Using PBEsol in GPAW, we look for the biaxial strain in the (001) plane at which GaAlAs2 (P-4m2) reaches a band gap of 1.073 eV, allowing 0.010 eV either way. The available settings are -1.6, -0.8, 0, +0.8 and +1.6 %, and no others can be run.

The first run, at 0 %, gives 1.040 eV. That falls short of the target. To see which way to go we need a second run, at +0.8 %, and it gives 0.935 eV.

Since that went the wrong way, the next run is at −1.6 %, on the opposite side. It gives 1.103 eV. A straight line through the last two runs reaches the target at about −1.17 %. The nearest available setting is −0.8 %, which gives 1.073 eV. The target of 1.073 eV is met within the tolerance, and the search ends here.